This search looks for the pressure that brings the density of InCd2Ag4Pd (R-3m) to 9.82 g/cm³, to within 0.03 g/cm³, using PBE calculations in VASP. Only the settings 0, 1.5, 3, 4.5 and 6 GPa are supported for runs.

At 0 GPa, the first run yields 9.63 g/cm³.

It is known that pressure raises the density. As the value so far is too low, 1.5 GPa is the appropriate next setting. It yields 9.80 g/cm³. The result matches the target 9.82 g/cm³ within the tolerance, so no further runs are needed.